## Finding the pressure at which BiSbTe3 (P2/m) reaches a chosen volume per atom

Our question concerns BiSbTe3 (P2/m): for which pressure is its volume per atom equal to 34.18 Å³, within a tolerance of 0.07 Å³? We answer it by calculation, using CP2K with optB88-vdW. Only the settings 0, 0.5, 1 and 1.5 GPa are available for the calculations.

Our starting point is 0 GPa, which gives 35.58 Å³. The current value is too high. From physics we expect the following: pressure lowers the volume per atom. Following this, we continue with 1 GPa and obtain 34.55 Å³.

If we draw a straight line through the last two runs, it meets the target at roughly 1.36 GPa. We therefore take the nearest available setting, 1.5 GPa, and obtain 34.13 Å³. The result meets the target of 34.18 Å³ within the tolerance, and no further runs are needed.